Search over pressure for a target lattice parameter c of AlCuAg (P3m1)

To find out which pressure brought the lattice parameter c of AlCuAg (P3m1) to 6.300 Å (within 0.007 Å), I did a series of calculations in UPET with PET-OMat-S. Runs were possible at 0, 3, 6 and 9 GPa and at no other settings.

At 6 GPa, the first result was 6.338 Å. With the result too high, I used the fact that pressure usually shortens the lattice parameters to pick the side of the next step. 9 GPa gave 6.296 Å. That was within the tolerance of the target, so the search stopped there. For exactly 6.300 Å, interpolating between the runs gave a setting of about 8.71 GPa.